**Finding the biaxial strain in the (001) plane that gives CoSi2 (fluorite) a target in-plane stress**

Which biaxial strain in the (001) plane brings the in-plane stress of CoSi2 (fluorite) to 1.00 GPa, within 0.20 GPa? Calculations with SevenNet-l3i5 in SevenNet can answer this. It should be said that the calculations are restricted to -2, -1, +1 and +2 %.

At -1 %, the calculation gives -0.69 GPa. At this point the result is too low. It is known that more stretching needs more tensile stress, so the search moves to +2 %. This gives 2.19 GPa. Linearly, the target would be reached at about +0.8 %. The nearest setting available is +1 %, and it yields 0.96 GPa. This lies within the tolerance, so the search ends here.

The full set of runs, in the order in which they were carried out, is given below.

```
strain (%)  in-plane stress (GPa)
-1                          -0.69
2                            2.19
1                            0.96
```